Finding a suitable density among crystals of space group C2/m

We have 8 crystals of space group C2/m and want one with a density of 8.904 g/cm³, within 0.200 g/cm³. The density is calculated for one candidate at a time, with PET-OMat-S using UPET.

We start from the mean atomic mass, which is known for all candidates. It is listed here:

| candidate | mean atomic mass (u) |
|---|---|
| CoNi2Pt | 92.85 |
| ZrSiGe4N8 | 37.28 |
| Ba5SeS4 | 89.39 |
| FePd3 | 93.78 |
| Mn3CrO8 | 28.73 |
| FeNi6 | 58.29 |
| Sc2GaN3 | 33.61 |
| HfPt2SnS8 | 78.65 |

For crystals of space group C2/m, a higher mean atomic mass has mostly gone together with a higher density in earlier results. We use this to decide which candidate to try.

The search starts with ZrSiGe4N8, which gives 5.822 g/cm³. That is too low, so the next candidate should have a higher mean atomic mass: FeNi6, at 58.29 u. It gives 8.888 g/cm³. Since the result lies within the tolerance of the target, this is the crystal we were searching for.